On the strain along the line at right angles to a shortest lattice vector under uniaxial stress required for a given mean nearest-neighbour distance of GaS (single layer)

This section seeks the strain along the line at right angles to a shortest lattice vector under uniaxial stress that brings the mean nearest-neighbour distance of GaS (single layer) to 2.3326 Å within 0.0005 Å, using a series of PET-OMAD-S calculations in UPET 0.3.1. The set of settings at which calculations were possible is limited to 0, +1.5, +3 and +6 %.

The starting point is 0 %, for which the calculation returns 2.3300 Å. The search has so far produced a value that is too low. As stretching a crystal usually moves its atoms apart, the next run is made at +3 %, which returns 2.3351 Å. A straight line through the preceding two runs meets the target at approximately +1.5 %. Since +1.5 % is the nearest setting available, the calculation is made there, giving 2.3325 Å. This value meets the target of 2.3326 Å within the tolerance, so no further runs are required.